### Finding the share of P replaced by N at which TaNbP2 (C2) has the wanted shear modulus

The question for TaNbP2 (C2) is at which share of P replaced by N its shear modulus reaches 172 GPa, within 4 GPa. We answer it with PET-OMAD-S calculations in UPET. Only the settings 33.3, 66.7, 83.3 and 100 % are available for runs.

At 66.7 %, the starting point, the result is 130 GPa. Too low, and with one run we do not know in which direction to change the setting. The second run, at 33.3 %, gives 111 GPa.

The direction was wrong. On the other side, at 83.3 %, the result is 171 GPa. This lies close enough to the target value of 172 GPa, so no further runs are needed.

Here is the full list of runs described in this section, in the order in which they were carried out.

```
share replaced (%)  shear modulus (GPa)
66.7                                130
33.3                                111
83.3                                171
```